### Crystals with the rock-salt structure: selection by volume per atom

Which of 10 crystals with the rock-salt structure has a volume per atom of 11.82 Å³, within 0.70 Å³? To answer this, the volume per atom is calculated for one candidate at a time with vdW-DF3-opt2 in Quantum ESPRESSO.

Known values of the mean atomic mass for all candidates appear in the table below.

```
candidate  mean atomic mass (u)
AlP                       28.98
CdTe                     120.00
CuO                       39.77
ZrN                       52.62
AlN                       20.49
SnSe                      98.84
ZnO                       40.69
GaN                       41.87
LaN                       76.46
CaSe                      59.52
```

Guided by earlier results for crystals with the rock-salt structure, in which a higher mean atomic mass mostly came with a larger volume per atom, the search picks its candidates accordingly.

For the first candidate, CdTe, the volume per atom comes out as 27.70 Å³. This is too high, so a crystal with a lower mean atomic mass comes next: ZrN, whose mean atomic mass is 52.62 u. It gives 11.97 Å³. In total two runs were needed to find the crystal that was looked for.